**A crystal with a chosen maximum zone-centre phonon frequency without LO shift among crystals that contain nickel**

We look for a crystal among 11 crystals that contain nickel with a maximum zone-centre phonon frequency without LO shift of 166.4 cm⁻¹. A result within 7.0 cm⁻¹ counts. Each candidate is calculated on its own with MACE-MPA-0 in MACE.

The table below lists the mean nearest-neighbour distance of each candidate. These values come from earlier calculations.

| candidate | mean nearest-neighbour distance (Å) |
|---|---|
| Co3Ni (P2/m) | 2.4648 |
| In2NiCuAg4 (Pmm2) | 2.8173 |
| Al4NiCu (P4/mmm) | 2.4801 |
| Al3NiPtRh (Amm2) | 2.5467 |
| NiGe (Pnma) | 2.3547 |
| Co3NiRu3 (R3m) | 2.5359 |
| Nb2NiPtSi2 (P2_1/m) | 2.4390 |
| YNi3 (Cu3Au type) | 2.7380 |
| NiCu3Ag2Sn2 (Pm) | 2.6933 |
| Co2NiRu (P-6m2) | 2.5139 |
| Fe2NiRu (P4/mmm) | 2.4990 |

For crystals that contain nickel, earlier results show that the mean nearest-neighbour distance and the maximum zone-centre phonon frequency without LO shift mostly move in opposite ways. So a larger mean nearest-neighbour distance points to a lower maximum zone-centre phonon frequency without LO shift. I chose candidates with this in mind.

The search begins with Fe2NiRu. Its maximum zone-centre phonon frequency without LO shift is 207.8 cm⁻¹. The result is above the target. The next candidate should have a larger mean nearest-neighbour distance. We choose Co3NiRu3, at 2.5359 Å. It gives 234.8 cm⁻¹. With Co3NiRu3, we got further from the target. This does not fit the rule of thumb. The mean nearest-neighbour distance is only part of the story. The search continues. Since the result is too high, we look for a larger mean nearest-neighbour distance. NiCu3Ag2Sn2 has 2.6933 Å. Its result is 176.0 cm⁻¹. A linear estimate from the last two results gives a mean nearest-neighbour distance of about 2.7190 Å. YNi3 is the closest of the remaining candidates, with 2.7380 Å. It gives 224.1 cm⁻¹. YNi3 did not behave as expected. Its result is further from the target. This shows that mean nearest-neighbour distance is not the only factor. We keep searching. Since the result is too high, we look for a larger mean nearest-neighbour distance. In2NiCuAg4 has 2.8173 Å. Its result is 166.3 cm⁻¹. It meets the target within the tolerance. The search needed five runs to find this crystal.